# Finding the pressure that gives AgCl (rock salt) a target lattice parameter a

Using PET-OMAD-S in UPET 0.3.1, we looked for the pressure at which the lattice parameter a of AgCl (rock salt) equals 5.33 Å to within 0.01 Å. Runs are only possible at the following settings: 0, 2, 4 and 6 GPa.

At 0 GPa, the first calculation yields 5.45 Å. Our current value is too high. Physics points the way here: pressure usually shortens the lattice parameters. Following that, we moved to 4 GPa and obtained 5.33 Å. This lies within the tolerance of the target, so the search ends here, after two runs.